**Change in volume per atom among lanthanum-doped crystals**

The aim is to identify, among 12 lanthanum-doped crystals, a crystal whose change in volume per atom is -1.99 % within 0.20 %. Calculations with PET-OMat-S in UPET are performed on one candidate at a time.

For each candidate the distance to the site's neighbours is known from prior calculations, as set out below.

```
candidate   crystal structure                      defect  mean distance to neighbours (Å)
YN                  rock salt  La-doped, cell of 54 atoms                             2.53
YCuO2                    R-3m  La-doped, cell of 28 atoms                             2.42
SrPd5                  P6/mmm  La-doped, cell of 36 atoms                             3.36
CaPbH4                 Pmn2_1  La-doped, cell of 24 atoms                             2.42
CdPt3              Cu3Au type  La-doped, cell of 32 atoms                             2.94
AcBa3                P6_3/mmc  La-doped, cell of 24 atoms                             4.18
Sr2GeO4                  Ama2  La-doped, cell of 28 atoms                             2.29
ZrSiC2                 P6_3mc  La-doped, cell of 32 atoms                             2.37
SrPt2             cubic Laves  La-doped, cell of 24 atoms                             3.29
Sr5CdO6                  Pmmm  La-doped, cell of 24 atoms                             2.48
Sc2O3                    C2/m  La-doped, cell of 30 atoms                             2.39
Sr3HfTi2O9             P4/mmm  La-doped, cell of 30 atoms                             2.78
```

Prior results for lanthanum-doped crystals suggest that the change in volume per atom is mostly smaller where the distance to the site's neighbours is larger, and the search makes use of this relation.

The search begins with La-doped CdPt3, for which the calculation gives 1.93 %. The value lies above the target. The next candidate is therefore La-doped AcBa3, with a larger distance to the site's neighbours of 4.18 Å, and its calculation yields -2.52 %. As the result is too low, La-doped SrPd5 is chosen next, its distance to the site's neighbours of 3.36 Å being smaller. It produces -0.16 %. Taken together with the guiding rule, the results place the distance to the site's neighbours of the desired crystal between 3.36 Å and 4.18 Å, in keeping with the target of -1.99 %. No candidate yet to be examined has a distance to the site's neighbours in this range, and the search therefore concluded without a result. Of the crystals computed, La-doped AcBa3 came closest, with -2.52 %.